# Finding a wanted ionisation energy among sheets that contain nickel

This search asks which of 10 sheets that contain nickel has an ionisation energy of 6.28 eV to within 0.08 eV. Candidates are calculated one by one with PBEsol, using VASP 6.6.1. The table below lists the mean nearest-neighbour distance of each candidate, taken from earlier calculations.

```
candidate	mean nearest-neighbour distance (Å)
NiCl2O8	1.5036
NiBr2	2.4982
CdNi2Br6	2.5318
NiI2	2.6812
NiRuCl6	2.2762
Zn3NiBr8	2.5511
CdNiCl4	2.4205
NiI2O8	1.8179
MgNiCl4	2.3948
NiSnBr4	2.6077
```

Earlier work on sheets that contain nickel shows that their ionisation energies mostly fall as their mean nearest-neighbour distances grow, so the mean nearest-neighbour distance of a candidate is a fair guide to its ionisation energy. We start with NiCl2O8, which gives 7.78 eV. Too high, so we pick a larger mean nearest-neighbour distance. For NiRuCl6, with 2.2762 Å, we get 6.26 eV. This crystal meets the target of 6.28 eV, so the search stops after two runs.